Target: a density of 3.544 g/cm³ (within 0.010 g/cm³) for Al3SbAsP (P3m1). The biaxial strain in the (0001) plane is varied and each setting is calculated with r2SCAN in VASP 6.6.1. The answer is limited to the computed settings, which are -4.5, -3, -1.5 and 0 %.

First run: -3 %, giving 3.708 g/cm³. The last result is too high. As stretching a crystal usually lowers its density, the next candidate is -1.5 %, whose run gives 3.623 g/cm³.

By linear estimate from the last two runs, the target lies near -0.1 %. The run at 0 %, the closest setting available, gives 3.542 g/cm³. The result lies within the tolerance, and the search stops here.